The goal is a longitudinal speed of sound of 4.75 km/s, within 0.10 km/s. There are 13 crystals of four elements to choose from, and each is calculated with PBE in the unnamed plane-wave code only when needed.

The following table gives the mean atomic mass, which is known in advance for all candidates:

| candidate | mean atomic mass (u) |
|---|---|
| AlIn2Sb2P (P3m1) | 89 |
| AlGaSbAs (R3m) | 73 |
| AlGa2As2P (Pm) | 58 |
| NbAlPb2O6 (I4mm) | 63 |
| K2TaBiO6 (P4/mmm) | 56 |
| ZnCd2HgSe4 (Cm) | 101 |
| CoSnPF (P4/mmm) | 57 |
| Nb2CrWN2 (P4mm) | 75 |
| Mg2Zn3CdO6 (P31m) | 38 |
| BaNaCuO2 (C2/c) | 51 |
| ScAlGa4N6 (Cm) | 36 |
| Al4GaAs4P (R3m) | 51 |
| CsRb3K2Br6 (Cmmm) | 79 |

The choice is guided by earlier results for crystals of four elements, where a lower longitudinal speed of sound is mostly found together with a higher mean atomic mass.

Starting with ScAlGa4N6, the result is 7.47 km/s.

That is too high, so the next candidate should have a higher mean atomic mass: AlGaSbAs, with 73 u. It gives 4.68 km/s.

This crystal matches the target of 4.75 km/s within the tolerance, so it is the one we were looking for.